Which of the films with (100) faces that contain carbon has the wanted ionisation energy

Here the candidates are 13 films with (100) faces that contain carbon, and the target is an ionisation energy of 5.010 eV within 0.080 eV. We compute it with PBEsol in VASP for one crystal at a time.

From earlier calculations we have the following values of mean nearest-neighbour distance for the candidates.

```
candidate       crystal structure                    film  mean nearest-neighbour distance (Å)
Si2GeSnC2(100)              I-4m2                   3.5 Å                                1.957
Si9C(100)                    Imm2                   3.7 Å                                2.090
Si2CN4(100)                  Aea2                  13.8 Å                                1.486
RbC2N3(100)                  Pbcm                   8.6 Å                                1.488
Zr4As4C(100)               I4/mmm                   4.6 Å                                2.416
Si2Ge2SnC(100)               Imm2                   3.6 Å                                2.128
Li2CN2(100)                I4/mmm                   3.7 Å                                1.530
Si3GeC2(100)                 Imm2                   6.4 Å                                1.921
SiC(100)                     Ama2                   8.6 Å                                1.725
CsCNO(100)                   Pnma                  11.7 Å                                1.670
CsCSN(100)                   Pnma                   4.0 Å                                1.757
RbAsC2N2(100)                   –  9 Å, As at the surface                                1.581
RbPC2N2(100)                    –   9 Å, P at the surface                                1.561
```

For films with (100) faces that contain carbon, earlier results suggest a simple rule: a larger mean nearest-neighbour distance usually means a lower ionisation energy. We let this rule steer the search.

For Si2GeSnC2(100), the first crystal we calculate, the ionisation energy is 3.830 eV. As the value falls short of the target, the next candidate is chosen with a smaller mean nearest-neighbour distance. This is Li2CN2(100) (1.530 Å), which yields 4.952 eV. That makes it the crystal we set out to find.